The volume per atom of Co5Mo3 (R32) is to be brought to 14.3 Å³, within 0.1 Å³, by adjusting the share of Co replaced by Ru. Each run is an r2SCAN calculation in VASP 6.6.1. Calculations are available at the following settings only: 0, 20, 60, 80 and 100 %.

A first run at 0 % gives 12.2 Å³. The search began at the end of the range. That first value was too low. So the remaining settings all lie on one side. Next comes 20 %, which gives 13.0 Å³. A straight line through the last two runs reaches the target at about 52 %. The nearest available setting, 60 %, gives 13.6 Å³. The previous step moved towards the target without reaching it. Continuing to 80 % yields 14.3 Å³. This falls within the tolerance of the target, so the search ends.